Searching crystals of the CdI2 type for a wanted band gap

The goal is a band gap of 3.31 eV, within 0.10 eV. The candidates are 11 crystals of the CdI2 type. We calculate them one after the other with rev-vdW-DF2, using VASP. We already know the formation energy of every candidate from earlier calculations:

```
candidate  formation energy (eV/atom)
PdO2                           -0.523
MgSe2                          -0.484
MgCl2                          -2.067
NiBr2                          -0.603
PdTe2                          -0.329
NiO2                           -0.860
NiTe2                          -0.240
FeBr2                          -0.637
PtO2                           -0.604
CdCl2                          -1.227
SnSe2                          -0.341
```

Among crystals of the CdI2 type, the band gap is mostly smaller where the formation energy is higher. This is known from earlier results. We choose candidates with it in mind. First we calculate MgSe2. Its band gap is 0.00 eV. This is too low. So we pick a crystal with a lower formation energy: CdCl2, with -1.227 eV/atom. It gives 3.33 eV. The search ends here, after two runs. This is the crystal we looked for.